We search 11 crystals that contain aluminium for one with a band gap of 2.32 eV, within 0.10 eV. Each candidate is calculated separately with PBEsol in ABINIT. Earlier calculations give the volume per atom of each candidate. They are listed below.

```
candidate,structure,volume per atom (Å³)
Al6AsP5,P-4m2,20.90
AlGa3Se6,R3,21.03
VAlS4,I-4,22.35
Al2Ga2SbAs3,P3m1,24.24
MgAlGaO4,Imma,9.96
TiAl,WC type,16.29
AlNi,R-3m,12.19
AlGaBi2,P3m1,31.88
YAl3Ga2N6,Cm,11.75
Sc3AlInN5,Imm2,10.92
YAlGaN3,P2_1,12.74
```

Earlier results show a trend for crystals that contain aluminium. A larger volume per atom usually comes with a smaller band gap. We choose candidates with this in mind.

First candidate: VAlS4, with 0.64 eV.

That falls short. A smaller volume per atom should help, so we take YAlGaN3 with 12.74 Å³. It yields 2.35 eV.

The result meets the target of 2.32 eV, so this is our crystal.